The question here is which thickness of a film with (010) faces brings the mean nearest-neighbour distance of NiPdSi2 (P2_1/m) to 2.2452 Å, within 0.0010 Å. We answer it with LDA calculations in the unnamed code. The possible settings are 5.1, 6.7, 8.4 and 10.1 Å. Runs at other values are not an option.

The first run, at 10.1 Å, gives 2.2697 Å.

The opening run sat at one end of the range of settings, and its value was too high. With only one direction left to explore, we move to 6.7 Å, which produces 2.2511 Å.

The step was in the right direction but too short, so we go on to 5.1 Å and get 2.2445 Å.

With this result inside the tolerance, the search is complete after three runs.